The question is: what biaxial strain in the (001) plane brings the minimum direct gap of Ba4ZrHf3S2O10 (P4mm) to 3.512 eV, to within 0.010 eV? The calculations use HSE06@PBE in GPAW. Before these calculations, the structures had been relaxed with PBE, which is a different method. Runs can be done at -1, 0, +1 and +2 %, and at no other setting.

The first run, at 0 %, gives 3.571 eV. This is too high. One run does not show which direction to go, so a second run is made at +2 %. It gives 3.476 eV. The linear estimate from the last two runs is about +1.2 %. At +1 %, the nearest available setting, the result is 3.508 eV. No further runs are needed, because this value is within the tolerance. In total, the search took three runs.

The runs described in this section appear in the table below, in the order in which they were carried out.

```
strain (%)  minimum direct gap (eV)
0                             3.571
2                             3.476
1                             3.508
```